**Finding the biaxial strain in the (110) plane that gives Pt (fcc) the wanted density**

Let's find, for Pt (fcc), the biaxial strain in the (110) plane at which the density is 21.161 g/cm³, allowing 0.020 g/cm³ either way. The calculations are done with r2SCAN in the unnamed plane-wave code. Here the choice is fixed in advance: a run is possible at -0.5, 0, +0.5 and +1 % and at no other setting.

We start at 0 % and get 21.191 g/cm³.
So far the result is too high. We know that stretching a crystal usually lowers its density. That points us to +0.5 %, which comes out at 21.115 g/cm³.
That leaves us with no match. The neighbours 0 % and +0.5 % straddle 21.161 g/cm³ without either meeting the tolerance. Closest is 0 %, with 21.191 g/cm³. If we just draw a straight line between their results, it reaches 21.161 g/cm³ around +0.20 %.